This memo sets out a search for the biaxial strain in the (001) plane giving ZrHfSiGeO8 (I-4m2) an effective electron mass of 2.580 mₑ within 0.050 mₑ, using PBE calculations in VASP. Only the settings 0, +1.2, +2.4 and +3.6 % are available for calculation.

Starting at 0 %, the value obtained is 1.545 mₑ. The first result, taken at the end of the range, falls short of the target. That leaves settings on one side only, and +2.4 % is tried next, giving 2.101 mₑ.

The last two runs, joined by a straight line, point to about +4.5 %. The run at +3.6 %, the nearest available, gives 2.551 mₑ. The result is within tolerance of the target of 2.580 mₑ, and the search closes here.

The runs described above are listed below in the order in which they were carried out.

| strain (%) | electron mass (mₑ) |
|---|---|
| 0 | 1.545 |
| 2.4 | 2.101 |
| 3.6 | 2.551 |